The mean nearest-neighbour distance of FeCo2Pt (P2/m) as a function of shear strain between [010] and [100]

At which shear strain between [010] and [100] does the mean nearest-neighbour distance of FeCo2Pt (P2/m) reach 2.5356 Å, within 0.0030 Å? I answer this question with calculations using PBEsol in VASP. Calculations are available only at the following settings: 0, +1.12, +2.25 and +3.38 %.

A first calculation at 0 % yields 2.5561 Å.
I began at one end of the range of settings, and the result there was too high. All remaining candidates lie on the opposite side, so the second run uses +1.12 %. It gives 2.5436 Å.
A linear estimate from the last two results places the target near +1.8 %. I therefore ran at +2.25 %, the closest setting available, which gives 2.5310 Å.
The closest I can get is +2.25 %, which gives 2.5310 Å. The target of 2.5356 Å lies between the results for +1.12 % and +2.25 %, neighbouring settings with no other available setting between them, and neither is within the tolerance. Joining the two results by a straight line, I find the target at about +1.8 %.